Setting share of Ta replaced by Ti so that TaC (rock salt) has the wanted density

Target: a density of 4.970 g/cm³ for TaC (rock salt), with a tolerance of 0.500 g/cm³. The setting to vary is the share of Ta replaced by Ti, and the calculations use PET-OMAD-S in UPET. Only the settings 0, 25, 50, 75 and 100 % are available, so the search is limited to these values.

At 0 %, the first result is 14.643 g/cm³. The value from the first run, made at the extreme setting, is too high. With only one direction left, we take 50 % next. The result is 10.055 g/cm³. The step helped but was too small. A run further along, at 75 %, gives 7.611 g/cm³. The value moved toward the target without reaching it, so we continue to 100 % and get 5.026 g/cm³. The value lies within the tolerance of the target, so no further runs are needed.